Out of 12 crystals of two elements, which one has an elastic constant C11 of 134 GPa (within 10 GPa)? To find out, we calculated the elastic constant C11 for the candidates one after the other, using SevenNet-0 in SevenNet.

We start from the mean nearest-neighbour distances of the candidates, which were calculated before:

```
candidate     structure  mean nearest-neighbour distance (Å)
Si9C                I-4                               2.1519
Co5Cu3             R-3m                               2.5030
FeMo7             Im-3m                               2.7183
MoO3             P4/nmm                               1.8270
IrO2             rutile                               1.9833
Ga2O3               R-3                               1.9352
InCd3        Cu3Au type                               3.2571
RhSb3              Im-3                               2.6457
Cu5Pt3            P-6m2                               2.4443
MgSe           wurtzite                               2.5978
Mg2Pb      antifluorite                               2.9985
ThPb3        Cu3Au type                               3.4837
```

Our choice was guided by earlier results for crystals of two elements, where those with a larger mean nearest-neighbour distance mostly have a lower elastic constant C11. The first candidate is Ga2O3, and its elastic constant C11 comes out as 323 GPa. This is higher than we want, so we went to Mg2Pb, whose mean nearest-neighbour distance of 2.9985 Å is larger. We get 47 GPa. The linear estimate from the last two results is a mean nearest-neighbour distance of about 2.6633 Å. We chose RhSb3, the nearest of those left at 2.6457 Å, and got 127 GPa. Since this is within the tolerance of the target, we can stop here.